Our goal here: a mean nearest-neighbour distance of 1.9067 Å for CuScO2 (R-3m), within 0.0020 Å, by choosing the right biaxial strain in the (10-10) plane. All runs are done with PET-MAD-S 1.6 in UPET. You can pick from 0, +1, +2 and +3 %, and no other settings are possible for the runs.

The first setting is 0 %, which gives 1.8960 Å.

A value that is too low has to be corrected, and because stretching a crystal usually moves its atoms apart, the correction means going to +2 %. That run gives 1.9168 Å.

A straight line through the last two runs reaches the target at about +1.0 %. The nearest setting available is +1 %, which gives 1.9060 Å.

This value is close enough to the target, and we stop after three runs.